Search for a target density of states near the Fermi level among crystals that contain indium

The question was which of 13 crystals that contain indium had a density of states near the Fermi level of 0.12 states/eV per atom, within 0.02 states/eV per atom. I calculated the density of states near the Fermi level for one candidate at a time with PBE in the unnamed plane-wave code.

Values of mean nearest-neighbour distance for all candidates were available from earlier calculations, as follows:

```
candidate	mean nearest-neighbour distance (Å)
InCu2Ag (P4/mmm)	2.78
GaIn2BSb4 (Pm)	2.55
GaIn2As2N (Imm2)	2.29
GaInS2 (P4/mmm)	2.73
In2PdPt (C2/m)	2.82
ScGaInAs3 (I4mm)	2.68
InPb (CsCl type)	3.39
InP (rock salt)	2.77
AlIn6 (C2/m)	3.16
InBi (R-3m)	3.48
In2NiCuAg4 (Pmm2)	2.82
LaInBi (I4_1md)	3.14
InCd (WC type)	3.28
```

Earlier results for crystals that contain indium showed that those with a larger mean nearest-neighbour distance mostly had a higher density of states near the Fermi level, so I used that to guide the choice.

The search began with LaInBi, for which I got 0.54 states/eV per atom. Since the value was too high, I went for GaIn2BSb4, with a smaller mean nearest-neighbour distance of 2.55 Å. It came out at 0.13 states/eV per atom. That was within the tolerance of the target, so this crystal was the one I was looking for.